### Finding a crystal with a given minimum direct gap among crystals that contain niobium

Here is a search problem. Which of these 11 crystals that contain niobium has a minimum direct gap of 4.5 eV to within 0.1 eV? We answer it with GPAW at the HSE06@PBE level, one candidate after another. The atomic positions and cell shapes were taken from a relaxation with PBEsol.

The table below gives the mean atomic mass of each candidate, which is known beforehand.

| candidate | structure | mean atomic mass (u) |
|---|---|---|
| KNbO3 | cubic perovskite | 36.00 |
| K2TaNbO6 | R3m | 44.80 |
| NbPb2BiO6 | Pmm2 | 81.23 |
| MgNb2O6 | Pbcn | 34.01 |
| LuNbO4 | P2/c | 55.31 |
| LiNbBi2O6 | Pm | 61.38 |
| Rb3NbO8 | I-42m | 39.78 |
| NbBO4 | I4_1/amd | 27.95 |
| TaNbO5 | Pmn2_1 | 50.55 |
| NbAlPb2O6 | P4/mmm | 63.03 |
| KNbF6 | P4_2/mcm | 30.75 |

Among crystals that contain niobium, a higher mean atomic mass has mostly gone with a smaller minimum direct gap in earlier results, which tells us where to look.

Our first calculation is for KNbO3, and it gives a minimum direct gap of 4.1 eV. Being below the target, the result points to a lower mean atomic mass. For KNbF6 (mean atomic mass 30.75 u), the calculation gave 8.2 eV. A straight line through the last two results puts the target at a mean atomic mass of about 35.49 u. Of the remaining candidates, MgNb2O6 comes nearest (34.01 u), and it gives 5.6 eV. At this point the exercise has a clear outcome. Following the rule, the wanted crystal should have a mean atomic mass from 34.01 u to 36.00 u, but no untried candidate lies in that interval. Of the crystals we did compute, KNbO3 came nearest, with 4.1 eV. In all, the search took three runs.